Finding a crystal with a chosen density of states near the Fermi level among crystals that contain gallium

This section searches 8 crystals that contain gallium for one with a density of states near the Fermi level of 0.33 states/eV per atom. A deviation of 0.01 states/eV per atom is allowed. Each candidate is calculated separately with r2SCAN+D4 in VASP. These calculations start from structures that had already been relaxed with PBE+D3(BJ). For all candidates, the mean atomic mass is already available. The following table lists it.

\begin{tabular}{lr}
\hline
candidate & mean atomic mass (u) \\
\hline
Ga5Te3S2 (I4/mmm) & 80 \\
GaIn2S4 (P3m1) & 61 \\
GaCuO2 (P4mm) & 41 \\
Ga2TeSe2 (R3m) & 85 \\
GaSbTe2Se (R3m) & 105 \\
GaSbTeSe2 (Pm) & 95 \\
GaHgO2 (P4mm) & 76 \\
GaInO2 (P4mm) & 54 \\
\hline
\end{tabular}

Earlier results for crystals that contain gallium show a trend. Those with a higher mean atomic mass mostly have a lower density of states near the Fermi level. We use this to guide the choice.

1. For the first run, I chose GaIn2S4. Its calculated density of states near the Fermi level is 0.42 states/eV per atom.
2. This result is too high. So the next candidate should have a higher mean atomic mass. I chose Ga5Te3S2, with a mean atomic mass of 80 u. It gives 0.33 states/eV per atom.

This crystal meets the target. No further candidates need to be checked.